## Matching a wanted volume per atom within crystals that contain phosphorus

We search 13 crystals that contain phosphorus for a volume per atom of 17.375 Å³, within 0.500 Å³, calculating one candidate after another with PET-OMAD-S in UPET.

The mean atomic mass of each candidate is already known and listed here.

```
candidate,mean atomic mass (u)
Cu6AsP (P4/mmm),60.90
Zn3InAs2P (P-6m2),70.25
B3P2C6N (P1),15.04
Sr2Zr2P3Cl3 (Amm2),55.70
AlGaIn2P4 (Amm2),56.28
AlIn4As2P3 (Cm),72.90
AlInP2 (F-43m),50.94
Al3PN2 (Imm2),23.32
Al2GaIn2As3P2 (Pm),64.00
SbP3 (Pm),53.67
AlGa4P4N (R3m),44.38
Cu3PS4 (Pm),43.73
La4As3P (Pm-3m),101.42
```

Among crystals that contain phosphorus, a higher mean atomic mass has mostly gone with a larger volume per atom in earlier results. That guides which candidate we try. The first calculation, for SbP3, gives a volume per atom of 20.244 Å³. Since that is too high, we choose AlGa4P4N, with a lower mean atomic mass of 44.38 u, and obtain 18.057 Å³. Fit a straight line to the last two results and the target falls at a mean atomic mass of roughly 41.48 u. We take Cu3PS4, with 43.73 u, and get 17.047 Å³. Cu3PS4 meets the target with 17.047 Å³, after three runs.